At which biaxial strain in its plane does the effective electron mass of ZrTiPtS6 (single layer) come to 1.163 mₑ, within 0.010 mₑ? This question is answered here with PBE calculations in VASP 6.6.1. Only the settings 0, +0.75, +1.5 and +3 % were available for the runs.

The search begins at 0 %, where the result is 1.371 mₑ. Run one used an end setting and came out too high. That leaves settings on one side only. Next is +1.5 %, which gives 1.166 mₑ. This value is sufficiently close to the target, and so no further runs were needed.